**Tuning the density of Cu2ZnSnSe4 (I-4) by biaxial strain in the (110) plane**

The density of Cu2ZnSnSe4 (I-4) is to reach 5.576 g/cm³, within 0.008 g/cm³, by a suitable choice of biaxial strain in the (110) plane. Calculations with r2SCAN in VASP find it. We may compute the crystal at 0, +0.75, +1.5 and +2.25 % and at no other setting.

Start at +1.5 %: the result is 5.527 g/cm³. With the value too low and given that stretching a crystal usually lowers its density, the search moves to 0 %. Result: 5.630 g/cm³. A linear estimate gives about +0.79 %. The nearest setting that can be run is +0.75 %. It gives 5.579 g/cm³. This lies within the tolerance, so the search ends after three runs.